Which of 14 crystals that contain arsenic has an effective electron mass of 0.34 mₑ, within 0.01 mₑ? The effective electron mass was calculated with PBEsol in Quantum ESPRESSO 7.5, one candidate at a time. Earlier calculations give the following values of minimum direct gap for the candidates.

```
candidate,structure,minimum direct gap (eV)
Mg4AsNCl2,I-4m2,1.4
AlGa4As5,I-4,0.6
AlGaAsN,I2_12_12_1,1.3
Ga3AlAs4,R3m,0.6
AlInAs2,F-43m,0.6
AlAsO4,P-42_1m,1.8
Al3InAs4,R3m,0.9
AlGa4InAs6,Cm,0.4
ZnAlAsSe,R3m,1.3
AlGa3InAs5,Imm2,0.4
In6AsP5,C222,0.4
Al3GaInAs5,Imm2,0.9
Al4As3P,P-4m2,1.3
CaHgAsI,Pmm2,1.5
```

The choice is guided by earlier results for crystals that contain arsenic. In these, crystals with a larger minimum direct gap mostly also have a larger effective electron mass.

Starting with AlGa3InAs5, the calculated effective electron mass is 0.03 mₑ.

Since the value is too low, the next candidate should have a larger minimum direct gap. That is AlAsO4, at 1.8 eV, and it yields 0.34 mₑ.

That settles it. This crystal is the one looked for, after two runs in total.